### Choice of biaxial strain in the (100) plane for a target maximum atomic spin moment in CoNiCu (Imm2)

We look for the biaxial strain in the (100) plane at which CoNiCu (Imm2) has a maximum atomic spin moment of 1.677 μB, within 0.004 μB. The runs use PBEsol in FLEUR. Only the following settings are available for calculation: -1.5, 0, +1.5 and +3 %.

A first calculation at +1.5 % returns 1.704 μB. The value lies above the target. With only one run, the direction is unknown, so -1.5 % is tried next. It yields 1.650 μB. A line through the last two points meets the target at about 0.0 %. The run at 0 %, the nearest setting, yields 1.675 μB. This meets the target 1.677 μB within the tolerance. The search ends, having taken three runs.